# Finding the biaxial strain in the (010) plane that gives Sn2SeS (Pmn2_1) a wanted in-plane stress

For Sn2SeS (Pmn2_1), the in-plane stress is to be brought to 0.64 GPa, within 0.20 GPa, by choosing the biaxial strain in the (010) plane. Calculations with rev-vdW-DF2 in VASP at different settings settle the question. Calculations are available only at -2, -1, +1 and +2 %, so the answer has to be chosen from among these settings.

The first run, at -1 %, gives -0.89 GPa. As the value we have is too low, we use the fact that more stretching needs more tensile stress to decide where to go next. This points to +1 %, for which the calculation gives 0.78 GPa. With this result inside the tolerance, the search is finished. Interpolating between the runs, we estimate that a value of exactly 0.64 GPa would lie at about +0.83 %.